**Screening crystals that contain phosphorus for a chosen estimated Vickers hardness**

Calculations with PBEsol in Quantum ESPRESSO, one candidate at a time, are to find which of 9 crystals that contain phosphorus has an estimated Vickers hardness of 17 GPa within 1 GPa. The following table gives, for each candidate, the bulk modulus obtained in earlier calculations.

```
candidate  structure  bulk modulus (GPa)
AlB2AsP2        P3m1              107.73
Al4AsP3          R3m               82.99
GaB3P4         P-43m              139.62
GaBPN           P3m1              167.66
AlGaSbP         P3m1               66.60
Al2SbP         P-4m2               67.55
B4PN3             Cm              284.09
In2AsP          P3m1               60.63
Al3As2P         Imm2               77.01
```

Earlier results for crystals that contain phosphorus show that those with a higher bulk modulus mostly have a higher estimated Vickers hardness. The choice of candidate follows this rule.

First, Al4AsP3 is calculated, giving 7 GPa. Since the result is too low, GaB3P4 is taken next, with its higher bulk modulus of 139.62 GPa. It gives 17 GPa. This crystal matches the target, and the search ends here.